The goal is a minimum direct gap of 0.92 eV, within 0.10 eV, found among 8 crystals that contain calcium. The minimum direct gap of each candidate is calculated in turn with BLYP in SIESTA. The structures come from an earlier relaxation with r2SCAN.

For guidance, here is the known mean atomic mass of each candidate.

| candidate | structure | mean atomic mass (u) |
|---|---|---|
| SrCaCd4As4 | C2/m | 87.7 |
| Ca2SnO4 | Pbam | 37.6 |
| Ca2GeO4 | Pbam | 31.0 |
| Ca2HfO4 | Pbam | 46.1 |
| CaMoO4 | I4_1/a | 33.3 |
| SrCaCd4P4 | C2/m | 70.1 |
| Ca2PbO4 | Pbam | 50.2 |
| SrCaTi2O6 | I-42m | 31.9 |

Among crystals that contain calcium, a higher mean atomic mass has mostly gone with a smaller minimum direct gap in earlier results. That guides the choice here.

For Ca2HfO4, the first candidate, the calculation gives 3.93 eV. The last result sits above the target. Next comes SrCaCd4As4, with its higher mean atomic mass of 87.7 u, and it gives 0.29 eV. Since the result is too low, we turn to SrCaCd4P4, which has a lower mean atomic mass (70.1 u). It gives 0.91 eV. The search ends with SrCaCd4P4, at 0.91 eV, after three runs.